This section describes a search over 8 crystals of space group Im-3m that contain nickel. The target is a Debye temperature of 437.8 K, with a tolerance of 4.0 K, and each Debye temperature is computed with PBEsol in VASP 6.6.1, one candidate at a time. For every candidate we already know the mean atomic mass, as listed below.

```
candidate	mean atomic mass (u)
Al4Ni3Pt	59.89
Al3InNi4	53.82
Al4NiRu3	58.73
Al4Ni3Ru	48.13
Al4Ni3Os	59.28
TiAl3Ni4	45.45
Al3Ni4Sn	54.30
Al4NiOs3	92.16
```

In crystals of space group Im-3m that contain nickel, as earlier results show, the Debye temperature mostly decreases as the mean atomic mass becomes higher. This served as our guide in the search.

First we calculate Al4NiOs3 and obtain 422.6 K. The result is below the target. We therefore pick Al4Ni3Pt, whose mean atomic mass is lower at 59.89 u, and obtain 420.4 K. With Al4Ni3Pt the value went the wrong way, contrary to the rule of thumb. This shows that the mean atomic mass alone does not decide the result, and the search goes on. Since the value is too low, the next choice is Al3InNi4, with a lower mean atomic mass of 53.82 u. Its result is 438.8 K. That matches the target of 437.8 K, and the search stops after three runs.